We look for the biaxial strain in the (001) plane at which the strain normal to the plane of Fe2Co2N (P4/mmm) reaches −0.66 %, within 0.10 %, and answer this with MACE-MPA-0 calculations in MACE. At present the workflow accepts just the settings -1.6, -0.8, +0.8 and +1.6 %.

We begin with a run at −1.6 %, which gives 1.31 %. The current value is too high, and a crystal that is stretched in a plane usually gets thinner across it. The next run therefore uses −0.8 % and returns 0.65 %. By a linear estimate, the target lies at about +0.79 %. The run at +0.8 %, the nearest available setting, gives −0.64 %. This is within the tolerance, so the search ends.